We search 14 crystals that contain titanium for one with a formation energy of -1.575 eV/atom to within 0.100 eV/atom, running r2SCAN calculations in the unnamed plane-wave code one candidate at a time. The candidates and their mean atomic mass, which is known in advance, are as follows.

```
candidate	mean atomic mass (u)
TiTa3Si8 (C222)	68
TiNi4SiO8 (F-43m)	31
ZrTiGe (I4/mmm)	71
TiTaN2 (R-3m)	64
Ti2AlRu (P4/mmm)	56
TiTaSi2 (Pm)	71
TiTaC (P3m1)	80
HfTiC2 (I4_1/amd)	63
Zr2TiSiO8 (Cmm2)	32
Ba3HfTi2O9 (Cmmm)	55
TiFe2Sn (Heusler)	70
Hf2Ti4C3N3 (Cm)	52
TiZn2PbO6 (R3)	48
HfTiCO (P4/mmm)	64
```

In earlier results for crystals that contain titanium, mean atomic mass and formation energy mostly rise together: a higher mean atomic mass tends to mean a higher formation energy. We start with TiZn2PbO6, whose formation energy comes out as -1.902 eV/atom. With the result below the target, the next choice is Hf2Ti4C3N3, which has a higher mean atomic mass of 52 u. Its result is -1.517 eV/atom. With this result within the tolerance, we have found our crystal after two runs in total.